Which of 12 point defects in crystals that contain cadmium has a defect formation energy of 2.1 eV, within 0.1 eV? The defect formation energy is calculated with PET-OMAD-S in UPET, one candidate at a time. For each candidate, the maximum shift of a host atom from earlier calculations is as follows.

```
candidate   crystal structure                                                 defect  max. shift of a host atom (Å)
MgCdSn2O6                  R3                    Cd-on-Mg antisite, cell of 40 atoms                           0.17
Cd3SeS2                  P3m1                      Cd interstitial, cell of 37 atoms                           0.16
Zn2CdSeS2                Imm2                    Zn-on-Cd antisite, cell of 30 atoms                           0.15
ZnCdHgTe3                Imm2                      Te interstitial, cell of 31 atoms                           1.49
ZnCd3SeS3                P3m1       Se-on-S antisite (site 2 of 3), cell of 32 atoms                           0.11
CdHg3Te4                 Pmm2      Cd-on-Hg antisite (site 1 of 4), cell of 32 atoms                           0.01
ZnCd2Te2Se               P3m1   Te vacancy (next to 1 Cd and 3 Zn), cell of 23 atoms                           0.92
CdPbTe2                  R-3m                    Cd-on-Pb antisite, cell of 28 atoms                           0.13
Mg3CdCu8                P-4m2  Mg vacancy (next to 12 Cu and 4 Mg), cell of 23 atoms                           0.23
CdSnTeSe                  R3m                    Sn-on-Te antisite, cell of 28 atoms                           0.21
CdPt5As                P4/mmm                      Pt interstitial, cell of 29 atoms                           0.12
Cd3Te2Se                   C2                    Se-on-Te antisite, cell of 24 atoms                           0.14
```

Earlier results for point defects in crystals that contain cadmium show that a larger maximum shift of a host atom mostly goes with a higher defect formation energy. This guides the choice among the candidates.

The search starts with the Cd-on-Hg antisite in CdHg3Te4, whose defect formation energy comes out as -0.5 eV. To bring the value up, the Te vacancy in ZnCd2Te2Se with a larger maximum shift of a host atom (0.92 Å) is calculated next: 2.8 eV. The result is too high, so the Mg vacancy in Mg3CdCu8 follows, with a smaller maximum shift of a host atom of 0.23 Å. It yields 1.8 eV. Search ended without a match after three runs. From the results and the search rule, the wanted crystal should have a maximum shift of a host atom between 0.23 Å and 0.92 Å, but no untried candidate falls in that range. Closest result: the Mg vacancy in Mg3CdCu8, at 1.8 eV.